# Finding the biaxial strain in the (001) plane that gives SrSnO3 (I4/mcm) a prescribed density

For SrSnO3 (I4/mcm), the density depends on the biaxial strain in the (001) plane. The aim is to find the setting that gives 6.579 g/cm³ within a tolerance of 0.030 g/cm³, and rigid-ion Morse calculations in LAMMPS are used for this. It is assumed that runs are possible at -3, -1.5, 0, +1.5 and +3 % and at no other settings.

At 0 %, the calculation yields 6.312 g/cm³. The next setting is fixed by the observation that stretching a crystal usually lowers its density. As the present value is too low, the run is made at -1.5 %. It gives 6.437 g/cm³. A straight-line estimate from the last two runs gives approximately -3.2 %. The nearest possible setting, -3 %, is taken, and a value of 6.563 g/cm³ results. The target of 6.579 g/cm³ is thus met within the tolerance, and the search is complete after three runs.